I am looking for a crystal among 13 crystals of space group I-42m whose band gap is 2.28 eV, give or take 0.20 eV. Each candidate is calculated separately with HSE06 in the unnamed code. The geometries come from an earlier relaxation with r2SCAN. For each candidate I already have the mean atomic mass:

```
candidate   mean atomic mass (u)
MgGa2SiN4                  30.98
ZnAu2SnSe4                111.74
BaNa2SiSe4                 65.91
LaLuGa2O6                  54.93
Cu2PS4                     40.90
ZnAu2SnS4                  88.28
LaYGa2O6                   46.33
Cu2HgSnSe4                 95.28
LaGa2BiO6                  58.33
Zn2AlCuTe4                 91.46
CdAg2SiTe4                108.33
Zn2AlAgSe4                 72.69
BaNa2SiTe4                 90.22
```

Earlier results for crystals of space group I-42m show that those with a higher mean atomic mass mostly have a smaller band gap. This relation guides the choice among the candidates.

Starting with LaYGa2O6, I obtain a band gap of 5.13 eV. The value lies above the target, which points to a higher mean atomic mass. The next candidate is ZnAu2SnS4, with 88.28 u, and it yields 0.28 eV. From the last two runs, a straight line reaches the target at a mean atomic mass of about 70.98 u. I took Zn2AlAgSe4 (72.69 u), the nearest one left, and got 2.22 eV. This crystal meets the criterion, so I stopped after three runs.